I wanted to find the biaxial strain in the (001) plane at which Sr2SeSO2 (Cc) has a mean nearest-neighbour distance of 2.013 Å (tolerance 0.001 Å), so I ran UPET with PET-MAD-S 1.6+D3(BJ) at several settings. I can't choose the setting freely. The runs can be done at 0, +1, +2 and +3 % and at no other values.

My first run, at 0 %, gave 2.007 Å. The value so far was too low. Since stretching a crystal usually moves its atoms apart, I knew which side to go to, and the next run at +2 % gave 2.018 Å. Following a straight line through the last two results, I expected the target near +1.1 %. So I tried +1 %, the nearest setting, and got 2.013 Å. That falls within the tolerance, so I did not need further runs. It took three runs in all.